The task is to find which of 10 crystals of space group P6/mmm has a density of 2.21 g/cm³, within 0.30 g/cm³. The density is calculated for one candidate at a time with PBE in VASP. Each candidate's mean atomic mass is known in advance. The values are:

\begin{tabular}{lr}
\hline
candidate & mean atomic mass (u) \\
\hline
Zn2SnN & 65.87 \\
As2Se & 76.27 \\
InAs & 94.87 \\
Cs2Zn & 110.40 \\
Mg3S2 & 27.41 \\
CeRh3B2 & 78.41 \\
Sn2As3 & 92.44 \\
TaBr2 & 113.59 \\
ZnCl4 & 41.44 \\
WSiGe4 & 83.74 \\
\hline
\end{tabular}

Earlier results for crystals of space group P6/mmm show that those with a higher mean atomic mass mostly have a higher density. This guides which candidate to try next.

1. For the first candidate, Mg3S2, the calculation gives 1.18 g/cm³.
2. Too low, so we choose a higher mean atomic mass. The next candidate is ZnCl4 (41.44 u), which gives 1.39 g/cm³.
3. A straight line through the last two results puts the target at a mean atomic mass of about 96.22 u. Of the candidates left, InAs comes nearest (94.87 u), and it gives 6.79 g/cm³.
4. That is too high, so the next candidate has a lower mean atomic mass: As2Se, with 76.27 u. It gives 6.14 g/cm³.
5. Since the value is too high, we pick Zn2SnN, whose mean atomic mass is lower at 65.87 u. The calculation gives 5.36 g/cm³.

After five runs, the workflow stops without finding a suitable crystal. The earlier results and the search rule point to a mean atomic mass between 41.44 u and 65.87 u. No candidate left to try lies in that interval, and the nearest value we obtained was 1.39 g/cm³, for ZnCl4.